Adjusting the pressure to give Hf3Nb2C5 (R-3m) a chosen density

For Hf3Nb2C5 (R-3m), the task is to find the pressure at which the density comes to 11.41 g/cm³, give or take 0.04 g/cm³. The runs were done with PBEsol in the unnamed plane-wave code. Since the calculations can only be done at 0, 2.5, 5 and 10 GPa, the question really comes down to which of these settings gets closest.

I started at 5 GPa, which gives 11.29 g/cm³. The current result is too low, and pressure raises the density. Putting those two together, the next setting to try was 10 GPa. It gave 11.47 g/cm³. The search ends without a match. The target of 11.41 g/cm³ falls between the results for the neighbouring settings 5 GPa and 10 GPa, and both miss it by more than the tolerance. 10 GPa comes closest, with 11.47 g/cm³. Interpolating linearly, the target would be reached at roughly 8.3 GPa.